For Ba2TiSnO6 (P4/mmm), the strain along [100] under uniaxial stress is sought at which the density equals 6.561 g/cm³ to within 0.006 g/cm³. The density is calculated with PBEsol using SIESTA 5.4.2. Calculations could be carried out only at the following settings: 0, +1, +2 and +3 %.

A first calculation was made at +1 %. It gave 6.599 g/cm³. Since the value so far is too high and stretching a crystal usually lowers its density, the search continued with +2 %. This run gave 6.562 g/cm³. This result falls within the accepted tolerance around the target of 6.561 g/cm³. No further setting was tested.